Search across 9 point defects in crystals that contain niobium. Target defect formation energy: 6.3 eV ± 0.2 eV. Each candidate is run with rev-vdW-DF2 in CP2K 2026.2.

Earlier calculations supply outward shift of the neighbours for all candidates, listed below.

| candidate | crystal structure | defect | mean outward shift of neighbours (Å) |
|---|---|---|---|
| NbW2Si5Ge | Cm | Si vacancy (site 5 of 5), cell of 26 atoms | -0.027 |
| NbW2MoS8 | Pmm2 | W vacancy (site 1 of 2), cell of 23 atoms | 0.032 |
| TiNbRu2 | Heusler | Nb vacancy, cell of 31 atoms | -0.007 |
| HfNbS4 | P-3m1 | Hf vacancy, cell of 23 atoms | -0.003 |
| NbMoTeSe3 | P3m1 | Mo vacancy, cell of 23 atoms | 0.025 |
| NbWMo2S8 | Pmm2 | W-on-Mo antisite (site 2 of 2), cell of 24 atoms | -0.009 |
| NbMoTe4 | P-6m2 | Te vacancy (next to 3 Nb), cell of 23 atoms | 0.297 |
| NbW2SnS8 | P-6m2 | S vacancy (site 1 of 4), cell of 35 atoms | 0.024 |
| NbWS4 | Pmma | W-on-Nb antisite, cell of 24 atoms | -0.038 |

The choice follows a trend seen before in point defects in crystals that contain niobium. A larger outward shift of the neighbours there mostly means a higher defect formation energy.

Starting point the Mo vacancy in NbMoTeSe3, result 4.7 eV. This lies below the target. A crystal with a larger outward shift of the neighbours is tried next: the W vacancy in NbW2MoS8, at 0.032 Å. The result is 6.2 eV. Target met. This crystal ends the search after two runs.